The task is to find, among 10 crystals of space group Fmm2, a crystal whose maximum zone-centre phonon frequency without LO shift is 327 cm⁻¹ to within 9 cm⁻¹. Each candidate is calculated separately using UPET with PET-OMat-S. The mean atomic mass of each candidate is already known and is listed below.

| candidate | mean atomic mass (u) |
|---|---|
| HfTiTaAl9 | 54 |
| Na3VAs2Cl2 | 43 |
| Na3VP2Cl2 | 32 |
| Na3VSb2Cl2 | 54 |
| Cu2SiP2Cl2 | 41 |
| Fe2NiRuB2 | 49 |
| AlCo2Ni2Si7 | 38 |
| Al2Ga2Sb3As | 79 |
| FeCoPd2B2 | 58 |
| Ca2Zr2S3O3 | 41 |

For crystals of space group Fmm2, the maximum zone-centre phonon frequency without LO shift is mostly lower where the mean atomic mass is higher, according to earlier results. This guided my choice.

First I calculated FeCoPd2B2, and the maximum zone-centre phonon frequency without LO shift is 440 cm⁻¹. Above target, so the next candidate is Al2Ga2Sb3As, with a higher mean atomic mass of 79 u. It gives 327 cm⁻¹. This is the crystal I was looking for, so the search ends after two runs.